Screening of crystals of the Cu3Au type with respect to phonon-limited resistivity at 300 K

The aim was to find which of 14 crystals of the Cu3Au type has a phonon-limited resistivity at 300 K of 36 μΩ cm to within 1 μΩ cm. Candidates were calculated one after another with the unnamed plane-wave code at the r2SCAN level.

Below, the Drude plasma energy known from earlier calculations is tabulated for each of the candidates.

```json
[
  {"candidate": "Cu3Au", "Drude plasma energy (eV)": 7.60},
  {"candidate": "ScAl3", "Drude plasma energy (eV)": 5.92},
  {"candidate": "LaIn3", "Drude plasma energy (eV)": 5.96},
  {"candidate": "CuAu3", "Drude plasma energy (eV)": 7.46},
  {"candidate": "ScPt3", "Drude plasma energy (eV)": 4.93},
  {"candidate": "AgPt3", "Drude plasma energy (eV)": 6.53},
  {"candidate": "TaIr3", "Drude plasma energy (eV)": 5.38},
  {"candidate": "ZrAl3", "Drude plasma energy (eV)": 6.80},
  {"candidate": "HfIr3", "Drude plasma energy (eV)": 6.00},
  {"candidate": "ScPd3", "Drude plasma energy (eV)": 4.90},
  {"candidate": "Zr3Al", "Drude plasma energy (eV)": 3.75},
  {"candidate": "LiAl3", "Drude plasma energy (eV)": 8.79},
  {"candidate": "TiRh3", "Drude plasma energy (eV)": 6.17},
  {"candidate": "ScGa3", "Drude plasma energy (eV)": 7.14}
]
```

Candidates were selected with the help of earlier results for crystals of the Cu3Au type, which show that a higher Drude plasma energy mostly coincides with a lower phonon-limited resistivity at 300 K.

The search was started with HfIr3, giving 11 μΩ cm.

The result lay below the target. Accordingly, a candidate with a lower Drude plasma energy was selected, namely Zr3Al (3.75 eV), which gave 36 μΩ cm.

This crystal matches the target of 36 μΩ cm within the tolerance and was accordingly taken as the result of the search.